The search covers 12 crystals that contain tin. The goal is a minimum direct gap of 0.988 eV, within 0.040 eV. Each candidate is calculated in turn with LDA in GPAW 26.7.0. The structures were relaxed with PBE+D3(BJ) before these calculations. The mean atomic mass of each candidate is already known:

```
candidate,structure,mean atomic mass (u)
ZrSn3Se6S2,P3m1,82.1
SnSeS,C2/m,76.6
PtSnSe2S2,P2/m,89.3
MgCdSnO3,P4mm,50.6
ZrSnSe2S2,P3m1,72.0
SnPF,P3m1,56.2
MgSnO2,Imma,43.8
Ca2SnPbF8,P4mm,46.5
Zn2CdSnO4,Imm2,53.2
SnO2,P6_3mc,50.2
MgSnO2,Amm2,43.8
Sn3Se5S,R3,87.0
```

For crystals that contain tin, earlier results link mean atomic mass and minimum direct gap. A higher mean atomic mass usually comes with a smaller minimum direct gap. The next candidate is chosen on this basis.

1. The first calculation, for MgSnO2 (Amm2), gives 1.270 eV.
2. Since this exceeds the target, the search moves to a higher mean atomic mass. MgCdSnO3 has 50.6 u and gives 1.307 eV.
3. The rule of thumb fails for MgCdSnO3, since the result moved away from the target. More than the mean atomic mass plays a role. The search goes on. Since the value exceeds the target, a candidate with a higher mean atomic mass is chosen, namely SnPF (56.2 u). The calculation yields 0.780 eV.
4. The linear estimate from the last two results is a mean atomic mass of about 54.0 u. Among the remaining candidates, Zn2CdSnO4 is nearest, with 53.2 u. The result is 0.970 eV.

This crystal matches the target. The search ends after four runs.